**Search over biaxial strain in the (001) plane for a target minimum direct gap in GaAlN2 (Cm)**

Goal: find the biaxial strain in the (001) plane at which the minimum direct gap of GaAlN2 (Cm) reaches 3.11 eV, within 0.01 eV. We run WC calculations in GPAW 26.7.0. We take structures that were relaxed beforehand with r2SCAN, not with the method of these calculations. We can run the calculations only at -2.4, -1.6, -0.8 and 0 %.

Starting point 0 %. Result: 2.98 eV. The value from the first run, at an end of the range, is too low. The search therefore continues on the remaining side with -0.8 %, and the result is 3.03 eV. A straight line through the last two runs reaches the target at about -2.08 %. The nearest available setting is -2.4 %, and it gives 3.11 eV. The result falls within the tolerance, and the search ends.